Candidates: 12 crystals that contain niobium. Target maximum zone-centre phonon frequency without LO shift: 209.9 cm⁻¹, within 20.0 cm⁻¹. Method: PBEsol in VASP, one candidate at a time. For every candidate, the mean atomic mass is already known:

| candidate | structure | mean atomic mass (u) |
|---|---|---|
| NbPtRu2 | P4/mmm | 123 |
| NbAl2 | P6/mmm | 49 |
| NbVMo2 | P4/mmm | 84 |
| CsNbO3 | Amm2 | 55 |
| NbC | WC type | 52 |
| NbMo2 | Fmmm | 95 |
| NbMo2 | P4/mmm | 95 |
| NbGaF8 | Cmmm | 31 |
| TiNbCN | P4/mmm | 42 |
| NbP | rock salt | 62 |
| NbCrSi | P3m1 | 58 |
| NbNi3 | I4/mmm | 67 |

Among crystals that contain niobium, a higher mean atomic mass mostly goes with a lower maximum zone-centre phonon frequency without LO shift. Earlier results show this. The choice of candidate follows it.

The opening candidate, NbNi3, yields 245.4 cm⁻¹.

Too high. NbVMo2, with a higher mean atomic mass of 84 u, comes next. It yields 284.3 cm⁻¹.

Against expectation, NbVMo2 moved the result away from the target. The mean atomic mass does not explain everything. Because the result was too high, the search turned to a higher mean atomic mass. NbMo2 (Fmmm), with a mean atomic mass of 95 u, gave 239.1 cm⁻¹.

The value lies above the target. A candidate with a higher mean atomic mass is needed. NbPtRu2, at 123 u, gives 205.9 cm⁻¹.

This crystal fits the requirement. No further candidates are needed.